At which pressure does the volume per atom of WS2 (R3m) reach 16.2 Å³, within 0.1 Å³? Runs with GFN1-xTB in tblite answer this. Only the settings 0, 1.5, 3 and 4.5 GPa are available for calculation, and no values in between can be run.

The first run, at 0 GPa, gives 16.9 Å³. It is known that pressure lowers the volume per atom. Because the current value is too high, the next run used 3 GPa and obtained 16.2 Å³. Since the result is within the tolerance, the search ends.